### Choosing the biaxial strain in the (0001) plane that gives PtBi2 (P31m) a wanted volume per atom

We look for the biaxial strain in the (0001) plane at which PtBi2 (P31m) has a volume per atom of 25.185 Å³. A deviation of up to 0.050 Å³ is accepted. The calculations use PBEsol in VASP 6.6.1. Calculations are available only at -4.5, -3, -1.5 and 0 %.

The search starts at -4.5 %. The result is 24.806 Å³.

The last value was too low. It is known that stretching a crystal usually gives it more volume. We therefore try -1.5 %. With this setting the result is 25.287 Å³.

One result is above the target and one below, at -4.5 % and -1.5 %. The next run uses -3 %, a setting between them. The result is 25.048 Å³.

No available setting meets the target. The results for -3 % and -1.5 % lie on either side of 25.185 Å³. Both miss the tolerance. The closest is -1.5 %, which gives 25.287 Å³. Straight-line interpolation puts the target at about -2.1 %.

The runs described above are summarized in the next table. Their order is the order in which they were made.

```
strain (%)  volume per atom (Å³)
-4.5                      24.806
-1.5                      25.287
-3                        25.048
```